A band gap of 0.53 eV, within 0.02 eV, was sought for ZrS2 (CdI2 type) by varying the biaxial strain in the (0001) plane. All runs were performed with PBE+D3(BJ) in GPAW 26.7.0. Runs are restricted to the settings -4.5, -3, -1.5 and 0 %.

The search was begun at 0 %, where 0.63 eV was obtained. With the first run placed at the end of the range and its value found to be too high, the settings on one side were excluded. The calculation at −1.5 % followed and gave 0.54 eV. This lies within the tolerance, and the search was ended after two runs.